Target: a mean nearest-neighbour distance of 2.34 Å within 0.01 Å, among 9 crystals that contain cobalt. Each candidate was calculated individually with SevenNet-0 using SevenNet 0.13.0.

The following table lists the known mean atomic mass of each candidate.

| candidate | structure | mean atomic mass (u) |
|---|---|---|
| Co8Si3Ge5 | R3 | 57.43 |
| CoNiRu2 | P-6m2 | 79.94 |
| TiCoGe | P-62m | 59.81 |
| Fe3Co2Pt | P4/mmm | 80.08 |
| AlCoRh2 | P-3m1 | 72.93 |
| CoPd | P4/mmm | 82.68 |
| Co3Ge2 | P-6m2 | 64.41 |
| Co3Sn2 | R-3m | 82.84 |
| Fe2Co2N | P4/mmm | 48.71 |

The choice of candidates relied on earlier results for crystals that contain cobalt, in which the mean nearest-neighbour distance is mostly larger where the mean atomic mass is higher.

Starting with CoNiRu2, the mean nearest-neighbour distance comes out as 2.53 Å.

Too high. Moving to a lower mean atomic mass, the next candidate is Co3Ge2 (64.41 u), which yields 2.35 Å.

The result matches the target of 2.34 Å within the tolerance, so this is the crystal sought.